# Finding a crystal with a chosen band gap among crystals of three elements

We search 15 crystals of three elements for a band gap of 0.976 eV, within 0.200 eV, calculating one candidate at a time with PBE in CP2K.

We know the mean nearest-neighbour distance of every candidate from earlier calculations. The table shows them.

| candidate | mean nearest-neighbour distance (Å) |
|---|---|
| ZrWO5 (Pmn2_1) | 1.8964 |
| Pb4Bi2O9 (P-3m1) | 2.2915 |
| AlNO4 (P6_3mc) | 1.4166 |
| Ga2CdO4 (Cc) | 1.9227 |
| Ag4WO4 (I4/mmm) | 2.1187 |
| TiPdSi2 (Pmc2_1) | 2.4691 |
| LiSbSe2 (Cm) | 2.6657 |
| CsMo2Se6 (Fd-3m) | 2.6985 |
| ZrTiSi4 (C2/m) | 2.5298 |
| CaTiO3 (R3m) | 1.9909 |
| Si4Ge3Sn (P3m1) | 2.4480 |
| MgCN2 (R-3m) | 1.4857 |
| Ti4Nb4C5 (Cm) | 2.1377 |
| Zr3Ge4Sn (P-43m) | 2.6839 |
| InAlSb2 (Ima2) | 2.7455 |

Among crystals of three elements, a larger mean nearest-neighbour distance mostly goes with a smaller band gap, judging by earlier results. That guides our choice here.

We try AlNO4 first and find 4.092 eV. Too high. We move to a larger mean nearest-neighbour distance and take Si4Ge3Sn, whose mean nearest-neighbour distance is 2.4480 Å. It gives 0.000 eV. If we draw a straight line through the last two points, the target sits near a mean nearest-neighbour distance of 2.2020 Å. The closest remaining candidate is Ti4Nb4C5, at 2.1377 Å, and it gives 0.000 eV. That is too low, so we pick a crystal with a smaller mean nearest-neighbour distance: Ga2CdO4, at 1.9227 Å, which gives 0.845 eV. Here we find it: this is the crystal we are after.